Finding the thickness of a film with (111) faces for a target ionisation energy in Ca2OsH6 (Fm-3m)

The goal is an ionisation energy of 3.812 eV for Ca2OsH6 (Fm-3m), within 0.004 eV. The setting varied is the thickness of a film with (111) faces. Calculations use PBEsol in Quantum ESPRESSO 7.5. Calculations are restricted to the settings 4.1, 8.3, 12.4 and 16.5 Å.

At 8.3 Å, the first run gives 3.871 eV. The target is lower than this result. A second point is needed to find the direction. At 12.4 Å, the value is 3.888 eV. The change moved the value away from the target. The next run therefore goes the other way, to 4.1 Å. It gives 3.810 eV. The target of 3.812 eV is reached within the tolerance. The search stops after three runs.

All runs from this workflow are collected in the following table. They appear in the order of execution.

| thickness (Å) | ionisation energy (eV) |
|---|---|
| 8.3 | 3.871 |
| 12.4 | 3.888 |
| 4.1 | 3.810 |